# TaNbN2 (P-6): steering its formation energy with the share of Nb replaced by Cr

At which share of Nb replaced by Cr does the formation energy of TaNbN2 (P-6) reach -0.84 eV/atom, to within 0.03 eV/atom? Calculations with PBEsol in GPAW answer the question. The available runs cover 0, 33.3, 66.7 and 100 % and nothing in between.

At 66.7 %, the first calculation yields -1.00 eV/atom. The result lies below the target, and one run cannot tell whether to raise or lower the setting. A second run at 100 % probes this and gives -0.82 eV/atom. The value meets the target of -0.84 eV/atom within the tolerance. The search is complete after two runs.